**Setting the density of SrHf7 (Pmm2): a search over biaxial strain in the (001) plane**

At which biaxial strain in the (001) plane does the density of SrHf7 (Pmm2) reach 11.114 g/cm³, within 0.020 g/cm³? This is answered with PBE calculations in CP2K 2026.2. Runs are available only at 0, +0.75, +1.5 and +2.25 %.

Starting at 0 %, the calculation gives 11.462 g/cm³. Current result: too high. Because stretching a crystal usually lowers its density, the search moves to +0.75 %. Result: 11.350 g/cm³.

The last two runs, joined by a straight line, put the target near +2.33 %. The run at +2.25 %, the closest setting available, gives 11.122 g/cm³. This is within tolerance. The search ends.